Searching among crystals of space group C2 that contain phosphorus for a wanted shear modulus

Our question: among 13 crystals of space group C2 that contain phosphorus, which one has a shear modulus of 21.7 GPa, to within 3.0 GPa? Each candidate is calculated separately with PET-MAD-S 1.6 in UPET. The table below lists the formation energy of each candidate, taken from earlier calculations.

| candidate | formation energy (eV/atom) |
|---|---|
| Cd2Ge2AsP3 | -0.1599 |
| Ga2In4Sb3P3 | -0.2765 |
| Al6Sb2AsP3 | -0.4932 |
| Cd2Sn2Sb3P | -0.0958 |
| Cd2Si2AsP3 | -0.2579 |
| Nb8AsP7 | -1.0662 |
| Ga2In4Sb3As2P | -0.2872 |
| Cu4SiSn3P8 | -0.0545 |
| In2AsP | -0.3739 |
| Ta3NbAs3P | -0.7527 |
| Cd2Sn2AsP3 | -0.1852 |
| B5As2P3 | -0.3263 |
| Ta3NbP4 | -1.0357 |

Earlier results tell us something helpful about crystals of space group C2 that contain phosphorus: those with a higher formation energy mostly have a lower shear modulus. We let this guide the search.

The first candidate is Ga2In4Sb3As2P, and its shear modulus comes out as 27.2 GPa. We are above the target, so we go to Cd2Si2AsP3, whose formation energy of -0.2579 eV/atom is higher. This gives 38.0 GPa. This is a reminder that a rule of thumb can fail: Cd2Si2AsP3 took us further from the target. The formation energy is not the only factor, so we keep searching. To bring the value down toward the target, we try Cd2Sn2Sb3P, with a higher formation energy of -0.0958 eV/atom. The result is 20.2 GPa. This is within the tolerance of the target, so this crystal is the one we were looking for.